### Selection by elastic constant C33 within crystals of space group R3m that contain phosphorus

Among 11 crystals of space group R3m that contain phosphorus, a crystal is sought whose elastic constant C33 lies within 5.00 GPa of 99.26 GPa. The elastic constant C33 is obtained candidate by candidate from PET-MAD-S 1.6+D3(BJ) calculations in UPET 0.3.1.

For each candidate, the formation energy has been determined in earlier calculations. These values are as follows.

| candidate | formation energy (eV/atom) |
|---|---|
| Al5SbAs3P | −0.51 |
| SiPbP2 | 0.01 |
| Al2GaIn2P5 | −0.50 |
| SnPbSbP | 0.05 |
| Al4GaAsP4 | −0.65 |
| CdHgPCl | −0.38 |
| SnPbBiP | 0.09 |
| In7Sb4P3 | −0.22 |
| LuAgPF | −1.74 |
| Al2AsP | −0.65 |
| AlGaSbP | −0.36 |

Within crystals of space group R3m that contain phosphorus, earlier results suggest that the elastic constant C33 is mostly lower where the formation energy is higher. The candidates are chosen with this in mind.

The search started from Al2AsP, for which the calculated elastic constant C33 is 153.16 GPa. As the value is too high, the search moved to a higher formation energy, taking In7Sb4P3 (−0.22 eV/atom). The outcome was 97.52 GPa. The result matches the target of 99.26 GPa, so this is the crystal that was looked for.